The runs below search for the share of Ge replaced by Sn that gives GeTe (R3m) a volume per atom of 28.686 Å³, allowing 0.200 Å³ either way. They were done with LDA in CP2K 2026.2. Within this data set, results can only be looked up at 0, 25, 50, 75 and 100 %.

A first run is made at 100 %. It gives 30.607 Å³. The search started at one end of the available settings. That first value is too high, so the remaining candidates all lie on one side, and 75 % comes next. Its result is 29.741 Å³.

The last two runs define a straight line that meets the target at about 45 %. The nearest setting available is 50 %, where the calculation gives 28.617 Å³. The result is within the tolerance, so the search stops here.